**Search among point defects in crystals that contain antimony for a target change in volume per atom**

Goal: find among 14 point defects in crystals that contain antimony a crystal whose change in volume per atom is 1.30 %, within 0.10 %. Each candidate was calculated separately with PBE+D3(BJ) in VASP 6.6.1.

The distance to the site's neighbours of each candidate was already known from earlier calculations and is listed below.

| candidate | crystal structure | defect | mean distance to neighbours (Å) |
|---|---|---|---|
| InSb3Te3Se3 | R3m | 8.33% Sn | 2.97 |
| Sb2Se3 | Pnma | Ge-doped, cell of 40 atoms | 2.85 |
| VSbSe4 | P-6m2 | 6.25% Cl | 2.89 |
| BiSbBr6 | R3 | Si-doped, cell of 32 atoms | 2.58 |
| InSbTe3 | R3m | 4.76% Br | 3.06 |
| BiSbSe3 | Pnma | 12.5% Sn | 3.00 |
| BiSbTe2Se | R3m | 25% I, +1.5% biaxial strain in the (0001) plane | 3.23 |
| BiSb3Te6 | R3m | P-doped, cell of 30 atoms | 2.66 |
| Sb4Te3S3 | Cm | Br-doped, cell of 30 atoms | 3.04 |
| Sb4Te3Se3 | P-1 | Bi-doped, cell of 30 atoms | 3.08 |
| Sb2Te2S | P1 | Ge-doped, cell of 30 atoms | 2.46 |
| BiSb3Te4S2 | Cm | In-doped, cell of 30 atoms | 2.62 |
| BiSb3Se6 | R3m | 4.17% P | 2.72 |
| BiSb3Te3Se3 | Cm | As-doped, cell of 30 atoms | 2.95 |

Among point defects in crystals that contain antimony, a larger distance to the site's neighbours had mostly gone with a larger change in volume per atom in earlier results, and we chose candidates accordingly. A first calculation for Si-doped BiSbBr6 gave -2.46 %. Too low. The next candidate, BiSbTe2Se with 25% I, had a larger distance to the site's neighbours of 3.23 Å and came out at 1.29 %. It was within the tolerance, so this crystal was the one sought and the search stopped.